For LaIr3Ge2 (P6/mmm), the strain along [1-100] under uniaxial stress giving a volume per atom of 17.54 Å³ within 0.02 Å³ is located with AM05 calculations in VASP. Computations were restricted to -1.5, 0, +1.5 and +3 %.

The first run, at 0 %, gives 17.40 Å³.

The result is too low. It is known that stretching a crystal usually gives it more volume, which points to +1.5 %. The run at +1.5 % gives 17.54 Å³.

This is within tolerance: +1.5 % gives 17.54 Å³, found in two runs.